The goal was to identify which of 11 sheets that contain aluminium has a band gap of 6.263 eV to within 0.200 eV. For this purpose, the band gap was calculated with r2SCAN in the unnamed plane-wave code, one candidate after another.

Earlier calculations provide the mean nearest-neighbour distance for each candidate, and these values are collected in the following table.

| candidate | mean nearest-neighbour distance (Å) |
|---|---|
| AlGa7Te2Se2S4 | 2.390 |
| AlCl3 | 2.327 |
| Al7GaTe2Se2S4 | 2.378 |
| GaAlN2 | 1.803 |
| AlF3 | 1.815 |
| Al3Ga5Te2Se2S4 | 2.380 |
| AlPd5I2 | 2.694 |
| Al2Cl5F | 2.144 |
| Al2SeS | 2.382 |
| Al6TeSe3S2 | 2.417 |
| AlGaIn2Se4 | 2.550 |

Earlier results for sheets that contain aluminium show that those with a larger mean nearest-neighbour distance mostly have a smaller band gap, and this trend guided the choice among the candidates.

The search started with AlPd5I2, whose band gap comes out as 0.000 eV.

This is below the target, so we turned to a crystal with a smaller mean nearest-neighbour distance, namely Al2Cl5F (2.144 Å), which gives 6.229 eV.

This candidate is accordingly the crystal in question, which brought the search to an end.